**Screening crystals of three elements for a chosen density**

The question here is which of 16 crystals of three elements has a density of 2.9 g/cm³, within 0.1 g/cm³. We calculate the density one candidate at a time with HSE06 in VASP 6.6.1.

The table below gives the mean atomic mass of each candidate, which we know in advance.

| candidate | mean atomic mass (u) |
|---|---|
| NaScTe2 (P4/mmm) | 80.8 |
| MgHgO2 (P-4m2) | 64.2 |
| Mg3BiSb (Cm) | 80.7 |
| Al2GaP3 (I-4m2) | 36.1 |
| Li2ClF (P4/mmm) | 17.1 |
| Al2InAs3 (Imm2) | 65.6 |
| Ga3SbAs2 (Imm2) | 80.1 |
| GaInP2 (P-4m2) | 61.6 |
| Ga2AsP (P4/mmm) | 61.3 |
| GaAlAs2 (P-4m2) | 61.6 |
| Al2GaP3 (Imm2) | 36.1 |
| Ga3BAs4 (Amm2) | 65.0 |
| Ga3PN2 (P3m1) | 44.7 |
| Sr2SO (P4/mmm) | 55.8 |
| MgHgSe2 (P-4m2) | 95.7 |
| Al7InAs8 (F-43m) | 56.4 |

Earlier results for crystals of three elements show that those with a higher mean atomic mass mostly have a higher density, and we use this to guide the choice.

We begin with NaScTe2. The calculation gives 4.9 g/cm³.

The result exceeds the target, so a lower mean atomic mass is needed. Ga3PN2 has 44.7 u and gives 5.3 g/cm³.

That went the wrong way: Ga3PN2 took us away from the target. The mean atomic mass is only a rough guide. Since the value is too high, the next choice is Li2ClF, whose mean atomic mass is lower at 17.1 u. The result is 2.2 g/cm³.

With the value below the target, Al2GaP3 (I-4m2) is tried next for its higher mean atomic mass of 36.1 u. The result is 2.9 g/cm³.

This is the one, so we stop the search here.